The goal is a density of 9.570 g/cm³, to within 0.200 g/cm³, among 10 crystals that contain tin. Candidates are calculated one after another with PBEsol in VASP 6.6.1.

Already available for every candidate is its mean atomic mass:

```
candidate          mean atomic mass (u)
MgSnO3 (Cm)                        38.2
SnC (WC type)                      65.4
Zn2SiSnP4 (I-4)                    50.2
ZnSnO3 (R32)                       46.4
InSnO4 (I-4m2)                     49.6
NiCuAuSn (F-43m)                  109.5
TiSnTe (P3m1)                      98.1
Zr2GeSnO8 (P-4m2)                  41.8
Si5Sn2C3 (Cm)                      41.4
RbSnCl3 (P2_1/m)                   62.1
```

The mean atomic mass serves as a guide here, since earlier results for crystals that contain tin show that a higher mean atomic mass mostly comes with a higher density.

First run: InSnO4, giving 5.694 g/cm³. Too low, so next comes a crystal with a higher mean atomic mass: TiSnTe, at 98.1 u. It gives 7.129 g/cm³. Since that is too low, NiCuAuSn, with a higher mean atomic mass of 109.5 u, is next. Result: 12.057 g/cm³. The search for the target of 9.570 g/cm³ ends without a result. Based on the results and the guiding rule, the mean atomic mass should be between 98.1 u and 109.5 u. None of the untried candidates has a value there. The best result was 7.129 g/cm³, for TiSnTe.